Which strain along [001] under uniaxial stress gives LiInO2 (I4_1/amd) a minimum direct gap of 2.526 eV? A result within 0.005 eV counts as a hit. Runs are made with LDA (VWN) in FLEUR. The structures used here come from an earlier relaxation with PBEsol. The calculations can be done only at -2, -1, 0, +1 and +2 %.

We begin with 0 %. This gives 2.551 eV. The result is above the target. We do not yet know the direction. A second run at -2 % gives 2.604 eV.

The last two runs give a linear estimate of about +0.9 %. The nearest available setting is +1 %. There we get 2.523 eV. The tolerance is met. The search took three runs in total.